## Selection of crystals of three elements by onset of strong absorption

The aim is to identify, among 12 crystals of three elements, a crystal with an onset of strong absorption within 0.1 eV of 1.2 eV. The onset of strong absorption is obtained with rev-vdW-DF2 in VASP for a single candidate at a time.

Listed below is the band gap of each candidate, as found in earlier calculations.

| candidate | band gap (eV) |
|---|---|
| B2PN (Amm2) | 0.272 |
| Hg4Se3S (Pm) | 0.690 |
| GePb5O8 (P-1) | 2.100 |
| PdGeS3 (C2/m) | 1.037 |
| Bi2TeSe2 (R-3m) | 0.516 |
| SnPb5O8 (P-1) | 2.342 |
| Ge3SnO6 (R3) | 2.939 |
| Hg4Se3S (P-1) | 0.762 |
| Zr2PtS6 (P-31m) | 1.135 |
| GeSnO3 (R-3) | 2.681 |
| SiSbTe3 (R-3) | 0.339 |
| Hg4Se3S (Cc) | 0.809 |

Within crystals of three elements, earlier calculations show that a higher onset of strong absorption mostly accompanies a larger band gap. Candidates are chosen with this in mind.

1. The search begins with GePb5O8. Its onset of strong absorption is calculated to be 2.4 eV.
2. The value lies above the target. The search therefore turns to Bi2TeSe2, whose band gap of 0.516 eV is smaller, and obtains 1.1 eV.

This crystal therefore meets the requirement, and the search ends.